**Tuning the band gap of In2AsP (P-4m2) through the biaxial strain in the (110) plane**

We want to know the biaxial strain in the (110) plane for which the band gap of In2AsP (P-4m2) comes to 0.36 eV within 0.01 eV. Calculations with SCAN, carried out in GPAW 26.7.0, will tell us. The crystal structures used here had been relaxed beforehand with PBEsol. Keep in mind that runs are available only at -0.8, 0, +0.8 and +1.6 %, so the answer has to be one of these values.

At 0 %, where we start, the calculation gives 0.46 eV. The value lies above the target. Since one run does not show the direction, we try −0.8 % next, which gives 0.47 eV. Since the last step made things worse, we turn around and go to +1.6 %, obtaining 0.27 eV. A straight line through the last two runs reaches the target at about +0.52 %. The nearest available setting is +0.8 %, and it gives 0.36 eV. This lies within the tolerance of the target, so the search ends here.